Which of 11 crystals of space group P4/mmm has a mean nearest-neighbour distance of 1.9603 Å, within 0.0300 Å, is settled here by calculating the candidates one after another with PBEsol in Quantum ESPRESSO.

Listed below is the mean atomic mass of each candidate, which is already known.

```
candidate  mean atomic mass (u)
VCr                       51.47
Zr2FePbO6                 54.15
TiNbC2                    41.20
SrCa6Pb                   66.91
Ba2CaBiN                 107.55
CuRh                      83.23
KHf2InO6                  60.69
SrCa2AsN                  51.34
Ca2TiTaO6                 40.50
MgCoPb2O4                 70.20
MgSc2GeO6                 28.28
```

As earlier results for crystals of space group P4/mmm show, those with a higher mean atomic mass tend to have a larger mean nearest-neighbour distance, which serves as a guide in choosing candidates.

The first candidate is VCr, with a mean nearest-neighbour distance of 2.4819 Å.

With the value too high, Ca2TiTaO6 follows, having a lower mean atomic mass of 40.50 u. It gives 2.0869 Å.

Too high a result points to a lower mean atomic mass, and MgSc2GeO6, at 28.28 u, is calculated next, yielding 1.9513 Å.

The tolerance is satisfied, which identifies this crystal as the one the search was looking for.